I looked for a crystal among 11 crystals that contain molybdenum whose density is 11.9 g/cm³, allowing 0.3 g/cm³ either way, using PBE in the unnamed code on one candidate at a time. For each candidate the table gives the known mean atomic mass.

| candidate | structure | mean atomic mass (u) |
|---|---|---|
| TiCo4Mo5Si6 | Amm2 | 58.24 |
| Pd6MoSi6 | P6/mmm | 69.46 |
| Ba2ZnMoO6 | Fm-3m | 53.20 |
| WMo3N4 | Fmm2 | 65.96 |
| WMoO6 | P4mm | 46.97 |
| Sr2NiMoO6 | I4/m | 42.59 |
| NbWMo2 | Cmm2 | 117.16 |
| Ta2Mo3 | Fmmm | 129.95 |
| Mo3C2 | Pnma | 62.37 |
| Ti2TaMoCN3 | P3m1 | 53.33 |
| MoPb2 | P6_222 | 170.12 |

Earlier results for crystals that contain molybdenum show that those with a higher mean atomic mass mostly have a higher density. I use this to guide the choice.

I start with TiCo4Mo5Si6, which gives 7.3 g/cm³.

To bring the value up I go to a higher mean atomic mass: Ta2Mo3 at 129.95 u gives 12.9 g/cm³.

The last two results define a straight line that reaches the target at a mean atomic mass of about 117.14 u. Of the candidates not yet calculated, NbWMo2 (117.16 u) is closest, and its result is 11.9 g/cm³.

That matches the target of 11.9 g/cm³, so the search ends here after three runs.